Searching crystals that contain indium for a target Debye temperature

This part of the data set looks for a crystal among 14 crystals that contain indium whose Debye temperature is 172 K, to within 10 K. Candidates are calculated one after the other with SevenNet-0 in SevenNet.

The table below shows the volume per atom of every candidate, as known from earlier calculations.

| candidate | volume per atom (Å³) |
|---|---|
| Zr3AlIn2 (P4/mmm) | 21.4 |
| BaSr3In4O10 (P1) | 16.6 |
| Sc3In2N5 (C2/m) | 12.1 |
| In8As5P3 (Pm) | 28.2 |
| AlInCu (half-Heusler) | 18.9 |
| Nb2GaInO8 (P2) | 11.9 |
| AlIn5P6 (Cm) | 25.4 |
| Al3GaIn6P10 (C2) | 24.0 |
| Y3InP3N (P4/mmm) | 21.3 |
| AlGa3InSb5 (Imm2) | 31.4 |
| In5As2P3 (I-4m2) | 27.5 |
| TaNbIn2O8 (P2) | 12.6 |
| Ba3InO (Pm-3m) | 34.1 |
| In6SbAs2P3 (P31m) | 28.9 |

For crystals that contain indium, earlier results show that the volume per atom and the Debye temperature mostly move in opposite directions, with a larger volume per atom usually meaning a lower Debye temperature. This pattern guided which candidates were tried.

The first candidate is Nb2GaInO8, which gives 446 K.

To bring the value down, the search turns to In6SbAs2P3, which has a larger volume per atom of 28.9 Å³. Its result is 207 K.

Drawing a straight line through the two most recent results places the target near a volume per atom of 31.4 Å³. The nearest remaining candidate is AlGa3InSb5 (31.4 Å³), which yields 181 K.

This crystal is the one that was looked for, and the search stopped here.